Selecting from crystals of space group P4/mmm that contain tungsten by lattice parameter a

Our task is to find, among 8 crystals of space group P4/mmm that contain tungsten, a crystal whose lattice parameter a is 2.74 Å, within 0.02 Å. Each candidate is calculated in turn with r2SCAN+rVV10, using the unnamed code. For every candidate the mean atomic mass is known beforehand, and we list it below.

| candidate | mean atomic mass (u) |
|---|---|
| Ti2NiW | 84.57 |
| CuW | 123.69 |
| AlRh2W | 104.16 |
| CoW | 121.39 |
| Ti2InW | 98.60 |
| Ti2CuW | 85.78 |
| IrW | 188.03 |
| RhW | 143.38 |

Among crystals of space group P4/mmm that contain tungsten, a higher mean atomic mass has mostly gone together with a smaller lattice parameter a in earlier results, and this guides our choice.

We begin with Ti2CuW, for which the calculation gives 3.17 Å. Too high, then, and so the next candidate should have a higher mean atomic mass. We take RhW (143.38 u) and find 2.73 Å. This value is within the tolerance, so this crystal is the one we wanted.